**Zr2HfTiSi4 (Pm): setting the density by adjusting the biaxial strain in the (100) plane**

The aim was a density of 6.40 g/cm³ for Zr2HfTiSi4 (Pm), within 0.01 g/cm³, by adjusting the biaxial strain in the (100) plane. All runs were PBEsol calculations in GPAW. I should mention that I'm limited to 0, +0.8, +1.6 and +2.4 %, and runs at any other setting aren't possible.

The first run, at 0 %, gave 6.55 g/cm³.

So far the value had come out too high. As stretching a crystal usually lowers its density, the sensible next step was +0.8 %, and that run gave 6.47 g/cm³.

A linear estimate from the last two points puts the target at roughly +1.50 %, so the next run was at +1.6 %, the closest available setting, giving 6.40 g/cm³.

That falls within the tolerance, so no further runs were needed.

Below is a summary of each run mentioned above, kept in the order I ran them.

```
strain (%)  density (g/cm³)
0                      6.55
0.8                    6.47
1.6                    6.40
```